**Biaxial strain in the (001) plane and the in-plane stress of W (bcc)**

At which biaxial strain in the (001) plane does the in-plane stress of W (bcc) reach 12.435 GPa, within 1.000 GPa? This is answered by calculations with PET-MAD-S 1.6 in UPET 0.3.1. For this question, the available settings are -3, -1.5, +1.5 and +3 % only.

Starting at +1.5 %, the calculation gives 6.381 GPa. So far the value is too low. It is known that more stretching needs more tensile stress. The search therefore moves to +3 %, with the result 12.145 GPa. Since this value is within the tolerance, no further run is needed. In total, the search took two runs.